Which of 10 crystals that contain nitrogen has a maximum instantaneous d-shell moment of 1.782 μB, within 0.070 μB? We answer this by calculating the maximum instantaneous d-shell moment of one candidate after another with PBEsol+DMFT in w2dynamics 1.1.5 on the bands of Quantum ESPRESSO 7.5. All structures used here were relaxed beforehand with PBEsol. DMFT describes the paramagnet at 600 K.

Earlier calculations give the maximum lasting d-shell moment for every candidate, as listed in the following table.

```
candidate  structure  max. lasting moment of a d shell (μB)
V3N            P-6m2                                    0.4
NbAlN2          P3m1                                    0.1
ZrCrMoN3        Imm2                                    0.6
Fe2N2O7         C2/m                                    4.8
MgTiN2         I-42d                                    0.0
Nb3VCN3         P3m1                                    0.2
MoN           P6_3mc                                    0.1
Mn4N           Pm-3m                                    3.0
Ti2AlN          R-3m                                    0.1
W3MoN4          P3m1                                    0.1
```

The choice of candidates follows a trend from earlier results for crystals that contain nitrogen: a larger maximum lasting d-shell moment mostly comes with a larger maximum instantaneous d-shell moment.

The calculation begins with Mn4N and yields 3.361 μB.

Being above the target, the result calls for a smaller maximum lasting d-shell moment. The next candidate, ZrCrMoN3 at 0.6 μB, gives 2.006 μB.

A straight line through the two most recent results meets the target at a maximum lasting d-shell moment near 0.2 μB. The nearest remaining candidate, Nb3VCN3 with 0.2 μB, gives 1.732 μB.

This crystal meets the target, and no further candidates are examined.